Finding the biaxial strain in the (0001) plane at which TlBiSe2 (R-3m) reaches a given mean nearest-neighbour distance

To find the biaxial strain in the (0001) plane that gives TlBiSe2 (R-3m) a mean nearest-neighbour distance of 2.9999 Å within 0.0010 Å, I ran PBEsol calculations in GPAW 26.7.0. The available settings for runs are -1, 0, +1 and +2 %, and no others.

The first run, at +1 %, gives 3.0152 Å. The value so far is too high. Since stretching a crystal usually moves its atoms apart, the next run was -1 %, which gave 2.9994 Å. The result is within the tolerance. The search is finished after two runs.